Which of the 13 crystals that contain cadmium has a band gap of 1.42 eV? A result within 0.08 eV is accepted, and the band gap is obtained for each candidate separately from HSEsol calculations in VASP. Prior to these calculations, each crystal structure was relaxed with PBEsol.

Values of mean atomic mass, already available for all candidates, are listed here.

```json
[
  {"candidate": "LiCdP", "structure": "half-Heusler", "mean atomic mass (u)": 50},
  {"candidate": "MnCdTe2", "structure": "P-3m1", "mean atomic mass (u)": 106},
  {"candidate": "CdSe2", "structure": "Pa-3", "mean atomic mass (u)": 90},
  {"candidate": "Cd6TeSeS4", "structure": "P3m1", "mean atomic mass (u)": 84},
  {"candidate": "Cd5TeSe2S2", "structure": "I-4m2", "mean atomic mass (u)": 91},
  {"candidate": "CdS", "structure": "zinc blende", "mean atomic mass (u)": 72},
  {"candidate": "Li2CdSnS4", "structure": "Pmn2_1", "mean atomic mass (u)": 47},
  {"candidate": "CdHgTeSe", "structure": "P3m1", "mean atomic mass (u)": 130},
  {"candidate": "Cd2GeSnP4", "structure": "Fmm2", "mean atomic mass (u)": 68},
  {"candidate": "CdSe", "structure": "zinc blende", "mean atomic mass (u)": 96},
  {"candidate": "CdP4", "structure": "P2_1/c", "mean atomic mass (u)": 47},
  {"candidate": "Cd3TeSe2", "structure": "P3m1", "mean atomic mass (u)": 104},
  {"candidate": "Cd3SnTe4", "structure": "Pm-3m", "mean atomic mass (u)": 121}
]
```

Among crystals that contain cadmium, a higher mean atomic mass has mostly been found to go with a smaller band gap. The choice of candidates is guided accordingly. A first calculation is made for CdSe2, giving 1.56 eV. As the result is too high, CdSe is taken next, its mean atomic mass of 96 u being higher. The calculation gives 1.44 eV. This crystal meets the target within the tolerance, and no further candidates are examined after two runs.